### Finding the number of layers that gives MoSe2 (P6_3/mmc) the wanted minimum direct gap

Using HSE06@PBE in GPAW, we search for the number of layers that gives MoSe2 (P6_3/mmc) a minimum direct gap of 1.874 eV, within 0.004 eV. We took the crystal structures as relaxed beforehand with r2SCAN+rVV10. Calculations were possible only at 1, 2, 3 and 5 layers.

The first run, at 1 layer, gives 1.939 eV. Because the starting setting was already at the edge of the range, a result that is too high leaves the search with only one direction to move in. Trying 2 layers next gives 1.896 eV. The last step went the right way but not far enough, so we go further, to 5 layers. It gives 1.859 eV. Since the results at 2 layers and 5 layers bracket the target, the next run is at 3 layers, in between. The result is 1.873 eV. With this result inside the tolerance, we can stop the search.